For TiPbSe2S2 (P3m1), find the biaxial strain in the (0001) plane that gives a mean nearest-neighbour distance of 2.6259 Å, to within 0.0008 Å. You compute each setting with rev-vdW-DF2 in VASP. Only the settings -0.75, 0, +0.75 and +1.5 % are available for runs.

You start at 0 % and obtain 2.6148 Å.

So far the result is too low. We know that stretching a crystal usually moves its atoms apart. This tells us which side to search, and the next run uses +1.5 %, which gives 2.6256 Å.

The value is within the tolerance, and the search ends after two runs.